Determining the biaxial strain in the (001) plane that yields a target volume per atom in Sc3AlN4 (I4/mmm)

Calculations with r2SCAN in VASP 6.6.1 are used to find the biaxial strain in the (001) plane at which the volume per atom of Sc3AlN4 (I4/mmm) matches 10.923 Å³, with a tolerance of 0.010 Å³. Runs were possible at -0.5, 0, +0.5 and +1 % only, and the discussion below is confined to these settings.

A first run is made at 0 %, yielding 10.772 Å³. At +0.5 %, the calculation gives 10.847 Å³. This setting was selected because the preceding value was too low and because stretching a crystal usually gives it more volume.

Linear estimation from the two latest runs suggests a setting of about +1.01 %. The nearest available choice, +1 %, is calculated next and yields 10.923 Å³. As this value is within the tolerance of the target, the search is concluded, having required three runs in total.